The question is at which share of Au replaced by Pd the bulk modulus of Au (fcc) reaches 179.13 GPa, within 1.00 GPa. Calculations with EAM in LAMMPS 22 Jul 2025 answer it. Runs are available only at 0, 12.5, 62.5, 75 and 100 %.

Run one is at 0 % and gives 167.17 GPa.

The starting setting was the most extreme one available. Its value fell short of the target. Settings on the far side do not exist, so the search moved the other way. With 62.5 %, the value is 179.22 GPa.

The target of 179.13 GPa is reached within the tolerance. The search ends here after two runs.

Between the runs, interpolation gives about 62.0 % for exactly 179.13 GPa.